We searched 8 gold-doped crystals for one with a change in volume per atom of 1.50 %, within 0.06 %, computing the change in volume per atom of each candidate in turn with PBEsol in GPAW.

Earlier calculations provide the distance to the site's neighbours for the candidates, as summarised in the table.

```
candidate    crystal structure                                                             defect  mean distance to neighbours (Å)
Al3Rh               Cu3Au type                                         Au-doped, cell of 32 atoms                           2.7855
HfNi2Si2                I4/mmm                                         Au-doped, cell of 25 atoms                           2.4082
CoSi2                     R-3m  Au-doped, −1% biaxial strain in the (111) plane, cell of 24 atoms                           2.4846
Ti2Al2RhRu3             P4/mmm                                         Au-doped, cell of 32 atoms                           2.8663
CdAs2                   I4_122                                         Au-doped, cell of 24 atoms                           2.5838
Al5Cu                    P-3m1                                         Au-doped, cell of 24 atoms                           2.7500
ZnIr2B2                 I4/mmm                                         Au-doped, cell of 25 atoms                           2.7806
Li2GaRh                  F-43m                                         Au-doped, cell of 32 atoms                           2.6542
```

Among gold-doped crystals, a larger distance to the site's neighbours has mostly gone with a smaller change in volume per atom in earlier results, and this guides which candidate to try. For Au-doped Ti2Al2RhRu3, the first candidate, the change in volume per atom is 1.03 %. The result is under the target, so the next choice was Au-doped Al3Rh, with its smaller distance to the site's neighbours of 2.7855 Å. It gives 1.51 %. This lies within the tolerance around the target of 1.50 %, so this crystal is the one sought, found after two runs.